Goal: pick, from 9 crystals of space group I-4, a crystal with a density of 16.62 g/cm³ within 0.07 g/cm³. The density comes from r2SCAN runs in the unnamed code, one candidate at a time.

Below, the table shows the mean atomic mass already available for all candidates.

```
candidate	mean atomic mass (u)
GaInCdSe4	87.55
CaAlGaSe4	64.67
Pt3P	154.05
Be2GeSnAs4	63.63
Ga4SiGeS2	55.47
LiCdAgSiS4	47.94
GaInCdTe4	115.34
Li2CuPS4	29.58
ScAl2InN4	33.72
```

Earlier results for crystals of space group I-4 show that a higher mean atomic mass mostly goes with a higher density. This guides the choice of the next candidate.

The first candidate is CaAlGaSe4, with a density of 3.99 g/cm³. Below target. Next comes Pt3P, with a higher mean atomic mass (154.05 u), and the result is 16.67 g/cm³. That result matches the target within the tolerance, and this crystal is the one the search looks for.